Which of these 10 crystals of space group Cm reaches a minimum direct gap of 1.6 eV, to within 0.1 eV? To find out, we run r2SCAN calculations in GPAW, one crystal after another. For reference, the candidates and their formation energies from earlier calculations are:

| candidate | formation energy (eV/atom) |
|---|---|
| Tl3AsSe2S | −0.38 |
| ZnCd5S6 | −0.84 |
| AlInBAs3 | −0.21 |
| Al5InN6 | −1.31 |
| ZrHfTi2O8 | −3.48 |
| YScAl2N4 | −1.52 |
| Cd5HgSeS5 | −0.72 |
| Si5Ge3Sn2 | 0.07 |
| In4BP5 | −0.22 |
| Al2GaIn2Sb5 | −0.25 |

Previous results for crystals of space group Cm show minimum direct gap mostly decreasing as formation energy increases, so the candidates are chosen with that in mind.

For YScAl2N4, the first candidate, we get 2.2 eV. We need to come down, so we try ZnCd5S6, whose formation energy of −0.84 eV/atom is higher. The calculation gives 1.6 eV. This is the crystal we were looking for, and the search ends here.